**Zr4HfO10 (I4/m): the biaxial strain in the (001) plane for a given density**

The question is which biaxial strain in the (001) plane brings the density of Zr4HfO10 (I4/m) to 7.310 g/cm³ within 0.020 g/cm³. It is answered by runs with PBEsol in VASP. Results can be obtained at -1.5, -0.75, 0, +0.75 and +1.5 % only.

The first run, at 0 %, gives 7.222 g/cm³.

So far the value is too low. It is known that stretching a crystal usually lowers its density. This points to -0.75 % as the next setting. The result is 7.310 g/cm³.

This meets the target of 7.310 g/cm³. The search took two runs.